# Finding the share of Si replaced by Sn that gives ZnSiO3 (R-3) a chosen lattice parameter a

For ZnSiO3 (R-3), we look for the share of Si replaced by Sn that gives a lattice parameter a of 4.82 Å (within 0.01 Å). Calculations with HSE06 in the unnamed code will tell us. The available settings are 0, 7.14, 12.5 and 25 %. No values in between can be computed here.

Run one, at 0 %, gives 4.74 Å.
We started at the extreme setting. The value was too low. So we can only move in one direction, and 12.5 % comes next. It gives 4.82 Å.
The result lies within the tolerance. The search is over after two runs.